## The pressure required for a target mean nearest-neighbour distance of ScAlBi2O6 (P4/mmm)

The task is to find the pressure at which ScAlBi2O6 (P4/mmm) has a mean nearest-neighbour distance of 2.0570 Å, within 0.0010 Å, using PET-OMat-S in UPET. Calculations are available only at the following settings: 0, 2, 4 and 6 GPa.

At 0 GPa, the first run yields 2.0790 Å. The result is too high, and because pressure usually brings the atoms closer together, the next setting is 4 GPa. It yields 2.0643 Å. By a linear estimate, the target lies at about 6.0 GPa. The next run uses the nearest available setting, 6 GPa, and gives 2.0574 Å. The result meets the target of 2.0570 Å within the tolerance, so no further run is needed. The search took three runs.